We seek the pressure at which SiGe2Sn (Pmm2) has a minimum optical phonon frequency of 61.29 cm⁻¹. A deviation of 0.80 cm⁻¹ is accepted. The minimum optical phonon frequency is calculated with PBE, using GPAW 26.7.0. The choice of setting is limited. A run can be made at 0, 1, 2, 3 and 4 GPa only.

At 0 GPa, the starting point, the value is 67.59 cm⁻¹. The value from the first run is too high. That run used the outermost setting, so nothing lies further in that direction. We therefore turn to 1 GPa, and obtain 64.68 cm⁻¹. On a linear estimate, the target lies at about 2.2 GPa. The nearest setting we can use is 2 GPa. There the value is 60.94 cm⁻¹. That value falls within the tolerance, and the search stops here.